I search for the biaxial strain in the (001) plane that gives Co3Cu3Pt2 (P4mm) a mean nearest-neighbour distance of 2.495 Å, within 0.002 Å. The runs use PBEsol in VASP 6.6.1. The available runs cover -3, -2, -1 and 0 %, with nothing in between.

My first run is at 0 %. It gives 2.518 Å. At this point the result is too high, and stretching a crystal usually moves its atoms apart. That points to -1 %, and the run there gives 2.508 Å. Drawing a straight line through the last two results, I expect the target near -2.3 %. I run the nearest available setting, -2 %, and get 2.496 Å. This meets the target 2.495 Å within the tolerance, so no further runs are needed.

The table below lists all the runs I describe above, in the order I ran them.

| strain (%) | mean nearest-neighbour distance (Å) |
|---|---|
| 0 | 2.518 |
| -1 | 2.508 |
| -2 | 2.496 |